Goal: find among 14 crystals that contain arsenic one with a volume per atom of 15.1 Å³ within 0.6 Å³. Candidates are calculated one after another using r2SCAN in VASP 6.6.1. Candidates and their known mean atomic mass:

| candidate | mean atomic mass (u) |
|---|---|
| Al5Sb3As2 (R3m) | 65.0 |
| Ga2In2SbAs3 (Pmm2) | 89.5 |
| ZnSiSbAs (I2_12_12_1) | 72.5 |
| In3SbAsP (P3m1) | 95.4 |
| RbZn2AsSe (I-4m2) | 74.0 |
| GaIn4AsP4 (R3m) | 72.8 |
| Al2GaBiAs2 (I-4m2) | 80.4 |
| RbSn2As3O12 (R-3) | 41.1 |
| SrCo2As2 (I4/mmm) | 71.1 |
| NiAs2 (Pa-3) | 69.5 |
| CsLaAs (Imm2) | 115.6 |
| AgAsSe2 (R3m) | 85.2 |
| Nb4AsP3 (Cm) | 67.4 |
| MgSiSbAs (I2_12_12_1) | 62.3 |

The search relies on earlier results for crystals that contain arsenic. In these, the volume per atom is mostly larger where the mean atomic mass is higher.

Starting candidate: SrCo2As2, with 18.1 Å³.

The value is too high, so the search moves to a lower mean atomic mass. MgSiSbAs has 62.3 u, and its result is 26.6 Å³.

The result for MgSiSbAs moved away from the target, against the rule of thumb. The mean atomic mass is not all that counts. The search goes on. Since the value exceeded the target, the next candidate was chosen with a lower mean atomic mass. The calculation for RbSn2As3O12 (41.1 u) yielded 14.7 Å³.

This is the crystal the search was for. The search ends.